At what biaxial strain in the (001) plane does HfTiO4 (Pnc2) reach a strain normal to the plane of -2.2 %, within 0.3 %? Calculations with PBE in GPAW 26.7.0 can answer that, as follows. Runs can be set up at -2.4, -1.2, +1.2 and +2.4 %, but not at any setting other than these.

Starting at -2.4 %, the calculation gives 2.8 %. The value so far is too high. Since a crystal that is stretched in a plane usually gets thinner across it, the next setting to try is -1.2 %, which gives 1.3 %. A straight line through the last two runs reaches the target at about +1.6 %. The nearest available setting is +1.2 %, which gives -1.2 %. The linear estimate from the last two runs is about +2.2 %. The nearest setting I can use is +2.4 %, and it gives -2.4 %. That is within tolerance of the target, so the search stops here.